**A search over the biaxial strain in the (10-10) plane for a target density of BN (wurtzite)**

Using tblite 0.8.0 at the GFN1-xTB level, I search for the biaxial strain in the (10-10) plane that brings the density of BN (wurtzite) to 3.459 g/cm³, with a tolerance of 0.004 g/cm³. Only the settings 0, +0.5, +1 and +1.5 % could be computed, so the answer has to be chosen from among them.

A first calculation at 0 % results in 3.488 g/cm³. At this point my result was too high. It is known that stretching a crystal usually lowers its density, so the next setting I chose was +0.5 %, and it yielded 3.458 g/cm³. The result agrees with 3.459 g/cm³ within the tolerance, which concluded the search. In total I made two runs.